## Biaxial strain in the (0001) plane required for a target mean nearest-neighbour distance in ZrHfNbN3 (P3m1)

At which biaxial strain in the (0001) plane does the mean nearest-neighbour distance of ZrHfNbN3 (P3m1) come to 2.249 Å, to within 0.001 Å? Calculations with PET-OMat-S in UPET 0.3.1 are used to find out. Settings other than 0, +0.5, +1 and +1.5 % cannot be run.

A first calculation at 0 % yields 2.241 Å. The last value is too low. Because stretching a crystal usually moves its atoms apart, the search moves to +0.5 %. The result there is 2.244 Å. The linear estimate is +1.33 %. The next run is therefore at +1.5 %, and it gives 2.249 Å. This meets the target of 2.249 Å within the tolerance, and the search stops here.